Of 9 crystals that contain copper, one is sought whose Fermi velocity is 9.7 ×10⁵ m/s, within 0.2 ×10⁵ m/s. Runs use LDA in PySCF, one candidate after another. The structures had been relaxed beforehand with PBEsol.

Known in advance for every candidate is its mean atomic mass, given here.

```
candidate         mean atomic mass (u)
TiAlCuIr (F-43m)                 82.65
CuIr (WC type)                  127.88
AlCu (P4/mmm)                    45.26
CoCu (CsCl type)                 61.24
AlCu (NiAs type)                 45.26
CuAuPdSn (P3m1)                 121.41
CuRu (WC type)                   82.31
CoCu (WC type)                   61.24
FeCu (P4/mmm)                    59.70
```

Among crystals that contain copper, a higher mean atomic mass has mostly gone with a lower Fermi velocity in earlier results. The search uses this as a guide, within crystals that contain copper. Starting with FeCu, the result is 3.6 ×10⁵ m/s. Below the target, so the search moves to a lower mean atomic mass. AlCu (P4/mmm), with 45.26 u, gives 9.8 ×10⁵ m/s. That result meets the target of 9.7 ×10⁵ m/s, and the search stops after two runs.